## Dependence of the Debye temperature of NbAs (I4_1md) on pressure

The task is to locate the pressure for which the Debye temperature of NbAs (I4_1md) equals 449 K, with a tolerance of 1 K. All runs use PBEsol in VASP. Calculations are available only at 0, 2.5, 5 and 10 GPa, so the question can be answered only for these settings.

The first run, at 2.5 GPa, gives 446 K.

This is below the target, and a single run does not show in which direction to move, so a second run is made at 5 GPa. It gives 451 K.

The target 449 K falls between the results for 2.5 GPa and 5 GPa, which are adjacent settings. Both miss the tolerance. Closest: 5 GPa, at 451 K. A straight line between the two results crosses the target near 4.0 GPa.